Which of 15 crystals that contain carbon has a minimum direct gap of 2.510 eV, within 0.300 eV? The minimum direct gap is calculated with r2SCAN+rVV10 in VASP, one candidate at a time. Each candidate's mean nearest-neighbour distance, taken from earlier calculations, is listed below.

```
candidate,structure,mean nearest-neighbour distance (Å)
Te2C,rutile,1.91
ZnH6C2,P2_1/c,1.19
Sn2CO2,I-4m2,2.03
SiSnC2,P-4m2,1.98
CO2,Pa-3,1.17
Be2C,antifluorite,1.87
HfSiC2,P6_3mc,1.96
SiC,Imm2,1.75
Rb2PtC2,P-3m1,2.15
Se2C,Pna2_1,1.70
K2PtC2,P-3m1,2.09
CuH4C5SN3,P2_1,1.23
CO2,Pbcn,1.17
SnC,P6_3/mmc,2.06
GeC,zinc blende,1.98
```

In earlier results for crystals that contain carbon, mean nearest-neighbour distances and minimum direct gaps mostly move in opposite directions, a larger mean nearest-neighbour distance going with a smaller minimum direct gap. This guides the choice.

SnC comes first and yields 0.413 eV.

Too low, hence Se2C, with mean nearest-neighbour distance 1.70 Å, which is smaller. It gives 2.486 eV.

This matches 2.510 eV within the tolerance, so this crystal is the one looked for.